The task is to find the pressure at which the lattice parameter a of Al (fcc) reaches 3.94 Å, within 0.01 Å, using PBEsol calculations in ABINIT. Only the settings 0, 5, 10, 15 and 20 GPa were available for the runs.

At 10 GPa, the first run yields 3.89 Å.

With the value too low, the choice of the next setting follows from the fact that pressure usually shortens the lattice parameters. It is 5 GPa, with a result of 3.94 Å. With this value inside the tolerance, the search stops after two runs.